This section searches for the strain along [001] under uniaxial stress at which PtMo (Pmma) has a density of 15.384 g/cm³, within 0.008 g/cm³. The runs use LAK in VASP 6.6.1. The data set covers -1, -0.5, 0, +0.5 and +1 % and no intermediate settings.

Starting at 0 % gives a value of 15.443 g/cm³. So far the result is too high, and stretching a crystal usually lowers its density. This points to +0.5 % as the next setting. It gives 15.402 g/cm³. The last step went the right way but not far enough, so the next run goes further, to +1 %. It gives 15.360 g/cm³. Although the target of 15.384 g/cm³ lies between the results for +0.5 % and +1 %, no available setting reaches it within the tolerance. These two settings are neighbours. The closest result belongs to +0.5 %, at 15.402 g/cm³, and interpolating linearly gives about +0.71 % for the target.